Determination of the pressure that gives V2AlC (P6_3/mmc) a prescribed volume per atom

Calculations with LDA in VASP are used to find the pressure at which the volume per atom of V2AlC (P6_3/mmc) comes to 11.15 Å³, allowing a deviation of 0.03 Å³. Only the settings 0, 3, 6, 9 and 12 GPa are accessible to calculation.

Starting at 0 GPa, one obtains 11.48 Å³. The next run uses 3 GPa and gives 11.31 Å³. This setting was chosen because the value so far was too high, and pressure lowers the volume per atom. On a linear estimate from the preceding two runs, the target should be met near 5.8 GPa. The next run is at 6 GPa, the nearest setting available, and gives 11.15 Å³. This result agrees with the target of 11.15 Å³ within the tolerance, and the search ends after three runs.